We want the maximum zone-centre phonon frequency without LO shift of Mg2Sn (antifluorite) to come to 211 cm⁻¹, give or take 2 cm⁻¹, and we look for the pressure that does this. Each run is a CHGNet 0.3.0 calculation in the chgnet package. We can only run the calculation at the following settings: 0, 1, 2 and 3 GPa.

Our first calculation is at 0 GPa. It gives 167 cm⁻¹. With the first run at one end of the range giving too low a value, the search can only continue toward the other end. The next step is 2 GPa, which yields 200 cm⁻¹. A linear estimate from the last two runs puts the target near 2.7 GPa. We run at 3 GPa, the closest available setting, and get 211 cm⁻¹. Since this lies within the tolerance, we stop here.